# Selection of a crystal by band gap from crystals of three elements

Among 9 crystals of three elements, a crystal with a band gap of 2.269 eV, within 0.100 eV, was sought by calculating the band gap of one candidate after another with HSE06 in VASP. The crystal structures used in these calculations had previously been relaxed with PBE.

The table below gives the known mean atomic mass of every candidate.

| candidate | mean atomic mass (u) |
|---|---|
| Al3Ga2Sb5 (I-4m2) | 83 |
| PbAs2O6 (P-31m) | 50 |
| Zr3Sn3N8 (P-6) | 53 |
| Sc3InO6 (R3) | 35 |
| Al4As3P (P-43m) | 45 |
| HfTiSe4 (Pm) | 90 |
| Mg3ZnO4 (P4/mmm) | 25 |
| HfSn3O8 (Cmmm) | 55 |
| B2TeS2 (I4_1md) | 43 |

Earlier results for crystals of three elements show that those with a higher mean atomic mass mostly have a smaller band gap, and this trend guided the choice. A calculation for B2TeS2, the first candidate, yields 2.687 eV. Since the value exceeds the target, the next candidate is PbAs2O6, whose mean atomic mass is higher at 50 u. Its result is 3.382 eV. The result for PbAs2O6 moved away from the target, contrary to the rule of thumb, which shows that the mean atomic mass is not the only factor. As the value is above the target, Zr3Sn3N8 is chosen next for its higher mean atomic mass of 53 u, and it gives 2.236 eV. Its result meets the target of 2.269 eV within the tolerance, which identifies it as the crystal sought.